This search asks which pressure gives WMo3Se2S6 (Imm2) a density of 6.191 g/cm³, with a tolerance of 0.010 g/cm³. The answer comes from a series of calculations with r2SCAN+D3(BJ) in VASP. Only 0, 0.5, 1 and 2 GPa are available as settings for the runs, and any answer must be chosen from among them.

A first run at 0 GPa gives us 6.130 g/cm³. Since the result so far is too low and since pressure raises the density, the sensible next step is 0.5 GPa. Running it gives 6.197 g/cm³. The result lies within the tolerance, which means the search is finished. Reaching 6.191 g/cm³ took two runs.